# Tuning the mean nearest-neighbour distance of ZrN (rock salt) by strain along [111] under uniaxial stress

At which strain along [111] under uniaxial stress does the mean nearest-neighbour distance of ZrN (rock salt) reach 2.306 Å, within 0.001 Å? We answered this with calculations using PBE in CP2K. The available runs are restricted to 0, +1, +2 and +3 %, and intermediate settings were not computed.

We started at +1 %, which gives 2.309 Å. It is known that stretching a crystal usually moves its atoms apart. As the value so far is too high, the search turned to 0 %, where the result was 2.306 Å. With this the target of 2.306 Å is met within the tolerance, and the search is complete.